## Setting the band gap of CdSnO2 (P2_1/m) by pressure

Calculations with PBE0@PBE in GPAW 26.7.0 were run to find the pressure that brings the band gap of CdSnO2 (P2_1/m) to 1.652 eV, within 0.030 eV. Structural relaxation preceded the calculations and was done with r2SCAN. Runs are restricted to 0, 2, 4 and 8 GPa, and no intermediate settings can be computed.

Starting at 0 GPa, the calculation yields 1.841 eV. A value that is too high, from a first run at an extreme setting, leaves settings on one side only. Next in line was 2 GPa, which gave 1.672 eV. This lies within the tolerance, and the search ends here.